The exercise asked at which biaxial strain in the (001) plane the density of Co7Pt (Fm-3m) reached 10.70 g/cm³, within 0.01 g/cm³. Calculations with PET-OMat-S in UPET 0.3.1 were used to answer it. Only 0, +1, +2 and +3 % were open to calculation, so the answer had to be chosen from among these values.

At 0 %, the first calculation gave 10.86 g/cm³. Given a value that was too high, and given that stretching a crystal usually lowers its density, the search moved to +1 %. The calculation returned 10.77 g/cm³. Drawing a straight line through the last two results, we estimated the target at about +1.8 %. We ran at +2 %, the nearest available setting, and obtained 10.70 g/cm³. With the result inside the tolerance around the target of 10.70 g/cm³, the search finished after three runs.